# A search over crystals that contain magnesium for a given band gap

Using PBE in GPAW 26.7.0, the band gap of 15 crystals that contain magnesium is calculated one at a time until one comes to 3.82 eV, within 0.20 eV. The relaxation of the structures was done separately, with PBEsol, before these calculations. Below, each candidate is listed with its mean atomic mass, which was known beforehand.

```
candidate,structure,mean atomic mass (u)
MgBeO2,P3m1,16.3
MgAs2O6,P4_2/mnm,30.0
Mg2Zn2SiGeO8,Imm2,29.1
Mg2Sc2AlGaO8,Pm,25.9
MgZnCd2Se4,P3m1,78.8
Mg2CdO3,C2/m,34.8
SrMgTi2O6,P4mm,30.4
LaLuMgGe2,Cmmm,96.7
MgFeTe2,P-4m2,83.8
Mg2HgTe2Se,Imm2,97.2
MgTiBi2O6,R-3,58.6
Mg2Zn3Cd3O8,P3m1,44.4
Mg3SeS2,P31m,36.0
MgSb2,I4/mcm,89.3
MgHgS2,P4/mmm,72.3
```

The choice was guided by earlier results for crystals that contain magnesium, where those with a higher mean atomic mass mostly had a smaller band gap.

1. The first calculation, for MgFeTe2, gave 0.00 eV.
2. The value is too low, so the next choice was MgBeO2, whose mean atomic mass is lower at 16.3 u. It came out at 4.64 eV.
3. Drawing a straight line through the last two results, the target should lie near a mean atomic mass of 28.2 u. The closest remaining candidate is Mg2Zn2SiGeO8 (29.1 u), which gave 2.55 eV.
4. From the two latest results, a straight line suggests a mean atomic mass of roughly 21.3 u. Among the remaining candidates, Mg2Sc2AlGaO8 is closest with 25.9 u. Its result was 3.76 eV.

Since that is close enough to 3.82 eV, this crystal is the one the search was meant to find, and the search ends after four runs.